We determine at what biaxial strain in the (11-20) plane the in-plane stress of WMoN2 (P-3m1) comes to −8.649 GPa within a tolerance of 2.000 GPa. The calculations are carried out with PBEsol in VASP 6.6.1. Runs are available at -2, -1, +1 and +2 % and at no other setting.

The search opens with a run at +1 %, which gives 7.722 GPa.
As the current result is too high and more stretching needs more tensile stress, the search continues on the side this indicates, with −2 %. That run gives −16.487 GPa.
A linear estimate based on the two latest runs puts the target near −1.0 %. Running at −1 %, the nearest available setting, we obtain −8.138 GPa.
The result therefore agrees with the target of −8.649 GPa within the tolerance, and no further runs are needed.